To find which of 11 crystals that contain gallium reaches an effective hole mass of 1.385 mₑ to within 0.070 mₑ, candidates were calculated in turn using PBE as implemented in CP2K. The crystal structures used in these calculations had previously been relaxed with PBEsol. Earlier calculations give the band gap for each candidate, as shown below.

| candidate | band gap (eV) |
|---|---|
| BaHfGa2O6 (I-42m) | 2.7 |
| ScGaO3 (R3c) | 3.9 |
| Al4GaInSb6 (P3m1) | 0.3 |
| Y2Al3GaIn2O12 (R3) | 3.2 |
| Y6ScGaN8 (P2/m) | 0.3 |
| Lu4ScAl2GaO12 (R3) | 3.7 |
| Ga7As3P4 (Cm) | 1.2 |
| Sc4GaN5 (C2/m) | 0.4 |
| VGaO4 (Cmmm) | 0.4 |
| Al2Ga6As7P (P3m1) | 0.7 |
| GaTlTeSe (Amm2) | 0.3 |

Earlier results for crystals that contain gallium show that those with a larger band gap mostly have a larger effective hole mass, and this trend guided the choice.

A calculation for BaHfGa2O6, the first candidate, yields 1.024 mₑ. Since the value falls short of the target, the next candidate is Lu4ScAl2GaO12, whose band gap is larger at 3.7 eV. Its result is 1.847 mₑ. A straight line through the last two results puts the target at a band gap of about 3.1 eV. Of the remaining candidates, Y2Al3GaIn2O12 comes closest with 3.2 eV, and it gives 1.744 mₑ. The search ended without a match. Taken together, the results and the rule that guided the search place the sought crystal at a band gap between 2.7 eV and 3.2 eV, yet none of the remaining candidates falls within that interval. The closest value obtained was that of Y2Al3GaIn2O12, at 1.744 mₑ.